**Selecting among crystals of space group Pm by their Young's modulus**

This page records a search among 8 crystals of space group Pm for a Young's modulus of 96.6 GPa (tolerance 2.0 GPa). Each candidate was calculated individually with r2SCAN as implemented in VASP. The mean nearest-neighbour distance of each candidate is known from earlier calculations and is listed in the table below.

```
candidate	mean nearest-neighbour distance (Å)
Al3GaSbAs3	2.4841
Al4AsP3	2.3781
Ag6AsPSe8	2.4122
Ga4AsP3	2.3679
AlGa2BP2N2	1.8633
AlGaSbAs	2.5130
Al2In2BiAs3	2.5348
In4AsP3	2.5656
```

Earlier results for crystals of space group Pm show that those with a larger mean nearest-neighbour distance mostly have a lower Young's modulus. This tendency guides the choice of the next candidate.

1. Starting with Al3GaSbAs3, the result is 101.6 GPa.
2. The value lies above the target. AlGaSbAs, whose mean nearest-neighbour distance is larger at 2.5130 Å, is therefore calculated next and gives 95.4 GPa.

This is the crystal that was looked for, and the search concludes after two runs.